**Identifying a candidate with the required effective hole mass among crystals of four elements**

Using Quantum ESPRESSO 7.5 with vdW-DF3-opt1, the effective hole mass is calculated for candidates from 10 crystals of four elements, one at a time, until one reaches 1.806 mₑ within 0.070 mₑ.

Earlier calculations give the following values of band gap for the candidates.

| candidate | structure | band gap (eV) |
|---|---|---|
| AlB2SbP2 | P3m1 | 0.4 |
| Ba3HfSn2O9 | P-3m1 | 2.4 |
| Ba3ZrSn2O9 | P-3m1 | 2.6 |
| Ga4SiGeSe2 | I-4 | 0.6 |
| SrPtTeO6 | P312 | 2.0 |
| Li2AgPSe4 | I-42m | 1.2 |
| MgAg2GeSe4 | I-4 | 0.4 |
| Al2GaAg3Se6 | C2 | 0.3 |
| Be2SiSnP4 | I-4 | 0.8 |
| AlGaIn2O6 | P-6m2 | 1.8 |

In earlier work on crystals of four elements, those with a larger band gap were mostly found to have a larger effective hole mass. Candidates are picked with this in mind.

Starting with Al2GaAg3Se6 gives an effective hole mass of 0.148 mₑ. This is too low, so a crystal with a larger band gap comes next: SrPtTeO6, whose band gap is 2.0 eV. It gives 2.428 mₑ. With the value above the target, a candidate with a smaller band gap is needed, and Li2AgPSe4 (1.2 eV) gives 0.947 mₑ. Drawing a straight line through the two latest results gives a band gap of about 1.7 eV. AlGaIn2O6, with 1.8 eV, is the nearest of those remaining and gives 1.812 mₑ. This crystal is therefore the one being looked for.